This entry searches for the strain along [001] under uniaxial stress at which the minimum direct gap of Be4CdTe5 (I-4m2) is 1.601 eV, allowing 0.007 eV. PBEsol calculations in VASP supply the values. The calculations can be set up at -1.6, -0.8, 0, +0.8 and +1.6 %, and at no other settings.

The run at 0 % comes out at 1.632 eV.

That is higher than wanted. A second run at +0.8 %, to find the direction, gives 1.664 eV.

From the last two runs, a linear estimate gives -0.77 %. The closest setting available is -0.8 %, and it gives 1.599 eV.

That is close enough to the target of 1.601 eV, and the search stops after three runs.